Of 11 crystals that contain gallium, which reaches a formation energy of -0.58 eV/atom (tolerance 0.08 eV/atom)? Each candidate is calculated in turn with LDA in SIESTA 5.4.2. Candidates and their mean nearest-neighbour distance from prior calculations:

```
candidate           mean nearest-neighbour distance (Å)
Al2Ga3InN6 (P3m1)                                1.9215
Ga2SbAs (R3m)                                    2.4926
GaInAs2 (R3m)                                    2.4871
Ga2GeS4 (R-3m)                                   2.4545
Ga3InSbAs3 (Cm)                                  2.4901
Al2GaInN4 (Cm)                                   1.9167
Ga2Cu (P4/mmm)                                   2.4820
GaInO3 (R32)                                     2.0194
Al2GaInO6 (P-3m1)                                1.9001
Ga2Au2TeSe3 (P3m1)                               2.5139
AlGa2Sb2As (P3m1)                                2.5383
```

Earlier results for crystals that contain gallium show that a larger mean nearest-neighbour distance mostly goes with a higher formation energy. This guides the choice of the next candidate.

First run on Al2GaInO6: -2.73 eV/atom. Since the value is below the target, AlGa2Sb2As follows, with its larger mean nearest-neighbour distance of 2.5383 Å. It gives -0.21 eV/atom. Linear estimate from the last two results: mean nearest-neighbour distance about 2.4446 Å. Closest remaining candidate Ga2GeS4 (2.4545 Å) gives -0.62 eV/atom. This crystal meets the target within tolerance, found after three runs. End of search.